The task is to find, among 13 crystals with the rock-salt structure, one whose bulk modulus is 161.9 GPa to within 4.0 GPa. Each candidate is calculated in turn with PET-OMat-S in UPET 0.3.1. Earlier calculations give the mean nearest-neighbour distance of each candidate, listed in the table below.

| candidate | mean nearest-neighbour distance (Å) |
|---|---|
| ZrB | 2.453 |
| HoN | 2.438 |
| MgS | 2.613 |
| CrC | 2.035 |
| HfAs | 2.710 |
| LaAs | 3.098 |
| YAs | 2.915 |
| KH | 2.851 |
| BaO | 2.805 |
| SnS | 2.924 |
| MgO | 2.128 |
| ScAs | 2.746 |
| SmO | 2.479 |

Among crystals with the rock-salt structure, a larger mean nearest-neighbour distance mostly goes with a lower bulk modulus, according to earlier results. This helps us choose the next candidate.

For the first candidate, SnS, we obtain a bulk modulus of 53.2 GPa. The result is below the target. The next candidate should have a smaller mean nearest-neighbour distance, so we take HoN (2.438 Å) and obtain 160.9 GPa. Since this crystal meets the target, the search is finished after two runs.